Question: which of these 11 crystals of space group I-4 reaches an effective hole mass of 2.201 mₑ, within 0.080 mₑ? We answer it with PBE in VASP 6.6.1, one candidate per run.

We already know the band gap of every candidate from earlier calculations:

| candidate | band gap (eV) |
|---|---|
| NaLaW2O8 | 4.05 |
| ZnGaInTe4 | 0.88 |
| AlAgSi2N4 | 1.70 |
| Ca2WMoO8 | 3.58 |
| AlGaAg2Te4 | 0.57 |
| AlInAg2Te4 | 0.52 |
| AlGaCu2Te4 | 0.52 |
| GaPSe4 | 1.48 |
| ZnAlGaSe4 | 1.83 |
| GaInCdSe4 | 1.11 |
| GaAuGeSe4 | 0.56 |

For crystals of space group I-4, earlier results show that a larger band gap mostly goes with a larger effective hole mass. We use this to pick the next candidate. Candidate 1 is GaAuGeSe4. We get an effective hole mass of 0.189 mₑ. This is too low. So we pick a crystal with a larger band gap: Ca2WMoO8, with 3.58 eV. It gives 2.250 mₑ. This is the crystal we were looking for.